At which strain along [100] under uniaxial stress does the density of SrCaZn5Ni5 (Cmm2) come to 6.91 g/cm³? The tolerance is 0.01 g/cm³. Runs are done with TPSS in VASP. The available settings are -3, -1.5, 0, +1.5 and +3 %. No others can be run.

First setting 0 %. The value comes out as 6.81 g/cm³. Current value: too low. Since stretching a crystal usually lowers its density, the search moves toward −1.5 %. The run at −1.5 % gives 6.86 g/cm³. A straight line through the last two runs reaches the target at about −3.0 %. The nearest available setting is −3 %. It gives 6.91 g/cm³. The value is within the tolerance. The target was 6.91 g/cm³. Runs made: three runs.

Each run from the steps above is listed here. The order is the order of the runs.

| strain (%) | density (g/cm³) |
|---|---|
| 0 | 6.81 |
| −1.5 | 6.86 |
| −3 | 6.91 |